Here is the question. At which pressure does the band gap of B3AsP2 (Pmm2) reach 1.88 eV, within 0.01 eV? We answer it with HSE06 calculations in PySCF 2.15.1. The geometries were fixed in advance. They had been relaxed with PBEsol. The catch is that runs exist for 0, 4, 8 and 16 GPa and for nothing in between.

At 0 GPa, the first run gives 1.91 eV. With the extreme setting yielding an excessive value in the first run, the remaining candidates all lie on a single side. The subsequent calculation at 8 GPa returns 1.85 eV.

Draw a straight line through the last two runs. It hits the target at about 4.0 GPa. The nearest setting we can use is 4 GPa, and it gives 1.88 eV. That is close enough to the target. The search took three runs.